Using r2SCAN in VASP 6.6.1, I search for the biaxial strain in the (001) plane that gives TiWO4 (Pmn2_1) a strain normal to the plane of −2.5 %, with a tolerance of 0.2 %. The available settings are -2, -1, +1 and +2 %. I cannot run the calculation at any other value.

The run at −1 % comes first and gives 1.2 %. At this point the result was too high. It is known that a crystal that is stretched in a plane usually gets thinner across it, so the next run used +1 % and gave −1.3 %. Drawing a straight line through the last two points, I expect the target at about +2.0 %. The run at +2 %, the nearest setting, gives −2.5 %. The value is within the tolerance, which completes the search in three runs.